The aim is to find the share of Sn replaced by Ge that brings the band gap of Sn2Bi2O7 (Fd-3m) to 2.639 eV with a tolerance of 0.010 eV. Calculations are carried out at the PBE level in VASP 6.6.1. No settings other than 0, 25, 50, 75 and 100 % were included in the calculations.

At 100 %, the first run returns 2.110 eV. With the extreme setting yielding an insufficient value in the first run, the remaining candidates all lie on a single side. The subsequent calculation at 75 % returns 2.412 eV. A linear estimate based on the last two runs places the target near 56 %. The closest setting available is 50 %, which yields 2.602 eV. The last step moved in the right direction but not far enough, so the next run is at 0 %, further along. It gives 2.713 eV. A linear estimate from the two latest runs gives approximately 33 %. Running at the nearest available setting, 25 %, yields 2.664 eV. Although the results for the adjacent settings 25 % and 50 % enclose the target of 2.639 eV, neither is sufficiently close. The search therefore ends without a match, the best result being 2.664 eV for 25 %. Interpolating linearly gives an estimate of roughly 35 %.